Candidates from crystals that contain germanium with a prescribed band gap

Which of 14 crystals that contain germanium has a band gap of 2.135 eV within 0.090 eV? To answer this, candidates were calculated one after another using PBEsol as implemented in Quantum ESPRESSO. The crystal structures had previously been relaxed with PBE. The following table gives the known mean atomic mass for every candidate.

| candidate | mean atomic mass (u) |
|---|---|
| Ge3Sb4 (Fd-3m) | 101 |
| SiGe (C2/m) | 50 |
| SiGeO4 (R-3m) | 27 |
| Pd5Pt3Ge8 (Pm) | 106 |
| VFeCoGe (F-43m) | 60 |
| Ge3N4 (I-43d) | 39 |
| Ni3PdSi3Ge (Pm) | 55 |
| SiGe3O8 (P2) | 31 |
| Si9Ge5 (R3m) | 44 |
| SiGe5N8 (Pm) | 36 |
| Ge3Pb2C3 (P3m1) | 84 |
| Si7Ge5 (P3m1) | 47 |
| GeSnO3 (Amm2) | 48 |
| Si2Ge3C3 (P3m1) | 39 |

The choice of the next candidate draws on earlier results for crystals that contain germanium, in which a higher mean atomic mass was mostly accompanied by a smaller band gap.

The first calculation, for Ni3PdSi3Ge, yields a band gap of 0.000 eV. Being below the target, this result points to a lower mean atomic mass. SiGeO4, with 27 u, was therefore calculated next and gives 3.959 eV. The value lies above the target. The next candidate, GeSnO3, has a higher mean atomic mass of 48 u and yields 0.899 eV. The result is under the target, so we moved to SiGe3O8, a crystal with a lower mean atomic mass (31 u). Its value is 2.130 eV. This is the crystal sought, identified after four runs.